To identify a crystal with a band gap of 1.08 eV (tolerance 0.05 eV) among 10 crystals that contain indium, candidates were calculated sequentially with PBEsol in VASP. Values of mean nearest-neighbour distance for each candidate, from earlier calculations, are listed below.

```
candidate            mean nearest-neighbour distance (Å)
Y2Sc3InN6 (Cm)                                    2.2662
InAuSe2 (R-3m)                                    2.7614
Al6InAs2P5 (Imm2)                                 2.4008
Ga2InAgS4 (I4/m)                                  2.4177
Ga2In3Sb5 (R3m)                                   2.7186
In4GeP2Te (I-42m)                                 2.6176
LuScIn2N4 (P2/m)                                  2.2914
Y2GaIn2N5 (R-3m)                                  2.3143
Cs2LiInCl6 (P4/mmm)                               2.6924
Al5In2As7 (I-4m2)                                 2.4889
```

Earlier results for crystals that contain indium show that those with a larger mean nearest-neighbour distance mostly have a smaller band gap. This guides the choice of candidates.

Starting with Y2GaIn2N5, the result is 1.23 eV. The result exceeds the target. The next candidate has a larger mean nearest-neighbour distance: Ga2InAgS4 (2.4177 Å), which gives 0.00 eV. The result falls short of the target. The next candidate has a smaller mean nearest-neighbour distance: Al6InAs2P5 (2.4008 Å), which gives 1.09 eV. With this result the target of 1.08 eV is met. This is the crystal sought.